Among 10 crystals of three elements, is there one whose minimum direct gap comes to 0.73 eV, within 0.10 eV? The minimum direct gap of each candidate is worked out in turn, using TM in VASP 6.6.1. Previous calculations supply the volume per atom of all the candidates, gathered in the table below.

<table>
<tr><th>candidate</th><th>volume per atom (Å³)</th></tr>
<tr><td>BaTiO3 (cubic perovskite)</td><td>12.8</td></tr>
<tr><td>HfGeO3 (cubic perovskite)</td><td>13.5</td></tr>
<tr><td>MgSiO3 (Cmcm)</td><td>8.2</td></tr>
<tr><td>B2SbP (P-4m2)</td><td>14.3</td></tr>
<tr><td>MgHfN2 (R-3m)</td><td>11.1</td></tr>
<tr><td>Ga2AsP (R3m)</td><td>21.2</td></tr>
<tr><td>Ba2SnO4 (I4/mmm)</td><td>16.5</td></tr>
<tr><td>MgHgSe2 (P-4m2)</td><td>27.5</td></tr>
<tr><td>CsCdP (P4/nmm)</td><td>28.7</td></tr>
<tr><td>KCdP (P4/nmm)</td><td>24.9</td></tr>
</table>

Looking at earlier results for crystals of three elements, a larger volume per atom generally comes with a smaller minimum direct gap. This trend, limited to crystals of three elements, shapes the search.

First up is BaTiO3: its minimum direct gap comes out at 2.02 eV. To bring the value down, the next choice has a larger volume per atom: Ga2AsP, at 21.2 Å³, giving 1.32 eV. Joining the last two results with a straight line gives a volume per atom of about 28.3 Å³ for the target, and among the remaining crystals CsCdP (28.7 Å³) lies nearest. Its result is 0.54 eV. A linear estimate from the two latest results places the target at about 26.9 Å³ in volume per atom. MgHgSe2, at 27.5 Å³, is the closest remaining candidate, giving 0.65 eV. This crystal is the one the search set out to find.